This brief seeks the biaxial strain in the (0001) plane that brings the density of W4Se5S3 (P3m1) to 9.112 g/cm³ within 0.030 g/cm³, using GFN1-xTB in tblite 0.8.0. No settings other than -2, -1, 0, +1 and +2 % are available for calculation.

A first run at −1 % yields 9.574 g/cm³.

With the result too high and given that stretching a crystal usually lowers its density, the search moves to 0 %: 9.412 g/cm³.

A straight line through the last two runs reaches the target at about +1.9 %. The nearest available setting is +2 %, which gives 9.097 g/cm³.

This is within the tolerance, so the search ends.